Using rev-vdW-DF2 in CP2K, runs at several settings of the thickness of a film with (100) faces are made until the work function of TaNbN2 (Imm2) lies within 0.010 eV of 4.495 eV. Structural relaxation was done separately, with PBE, before these calculations. The available settings are limited to 4.4, 5.9, 7.4 and 8.9 Å.

The search begins at 7.4 Å, with a result of 4.465 eV.

This lies below the target, and the direction is not yet known. The second run, at 5.9 Å, gives 4.439 eV.

The change took the value away from the target, so 8.9 Å is tried next, with 4.494 eV.

The target value 4.495 eV is reached within the tolerance, which ends the search.